**Which of the crystals that contain oxygen has the wanted density**

We look for a density of 5.50 g/cm³, within 0.10 g/cm³, among 12 crystals that contain oxygen. Each candidate gets its own r2SCAN calculation in the unnamed plane-wave code.

The following table gives the mean atomic mass, known in advance, for all candidates:

```
candidate          mean atomic mass (u)
Ge2Sb2O (Cmc2_1)                   81.0
Li2TaNbO6 (C2)                     38.4
Ag2SO4 (Fddd)                      44.5
Sr2ZrTiO6 (Fm-3m)                  41.0
LiGaCo2O4 (C2/m)                   32.3
MgZn3O4 (R-3m)                     35.6
MgAs2O6 (C2/m)                     30.0
HfNbO4 (R-3m)                      55.9
SiO2 (I4/mmm)                      20.0
CoCO3 (R-3c)                       23.8
ZrSn3O8 (I-42m)                    47.9
ZrHfTi2O8 (Pmmm)                   41.1
```

The choice is guided by earlier results. For crystals that contain oxygen, a higher mean atomic mass mostly means a higher density. The first candidate is SiO2. Its density comes out at 1.91 g/cm³. Below target. We move to a higher mean atomic mass and calculate HfNbO4, at 55.9 u. This gives 8.81 g/cm³. The last two results, joined by a straight line, suggest a mean atomic mass of about 38.7 u. Next is Li2TaNbO6, whose mean atomic mass of 38.4 u comes nearest. It gives 5.30 g/cm³. By a linear estimate, the target corresponds to a mean atomic mass of about 39.4 u. Among those left, Sr2ZrTiO6 (41.0 u) is closest. The calculation gives 5.23 g/cm³. With Sr2ZrTiO6, the value went the wrong way. The mean atomic mass alone does not decide the outcome. We go on. Since the result is too low, the next choice is Ag2SO4, with a higher mean atomic mass of 44.5 u. The calculation gives 5.41 g/cm³. This is within the tolerance. The search is complete.